We sought the biaxial strain in the (001) plane at which the minimum direct gap of LiInO2 (I4_1/amd) reaches 2.341 eV to within 0.006 eV, using AM05 calculations in SIESTA. Runs are available at -1.2, 0, +1.2 and +2.4 % and at no other settings.

The search started at 0 %, where the value obtained was 2.322 eV. The value is too low, and one point alone does not indicate the direction of the trend. A second run at -1.2 % gave 2.338 eV. The result is within the tolerance, and no further runs were needed. In total the search took two runs.